## Setting the minimum direct gap of KNbO3 (P4mm) by strain along [100] under uniaxial stress

We need the strain along [100] under uniaxial stress that brings the minimum direct gap of KNbO3 (P4mm) to 2.859 eV, within 0.008 eV. Runs are made with r2SCAN+D3(BJ) in the unnamed plane-wave code. Runs are possible at 0, +0.8, +1.6 and +2.4 % only.

First run, at 0 %: 2.906 eV.

The first run used a setting at the end of the range. Its result was too high. Only settings on one side remain. The next run uses +1.6 %. It gives 2.811 eV.

A linear estimate puts the target near +0.79 %. The run at +0.8 %, the nearest available, gives 2.861 eV.

That meets the target of 2.859 eV within the tolerance. No further runs are needed.